Finding the biaxial strain in the (001) plane that gives TiAl3 (I4/mmm) a target c-axis Drude plasma energy

At which biaxial strain in the (001) plane does the c-axis Drude plasma energy of TiAl3 (I4/mmm) reach 4.034 eV, within 0.005 eV? We answer this with PBEsol calculations in the unnamed code. Keep in mind that runs are possible only at -0.75, 0, +0.75 and +1.5 %.

We begin with +1.5 %, which gives 3.933 eV.

The first run used a setting at one end of the range, and its value came out too low. That leaves only settings on one side, so the next run uses 0 %, which gives 4.018 eV.

The last step went the right way but not far enough, so we go further, to −0.75 %. This gives 4.034 eV.

With this, we are within the tolerance of the target, and no further runs are needed.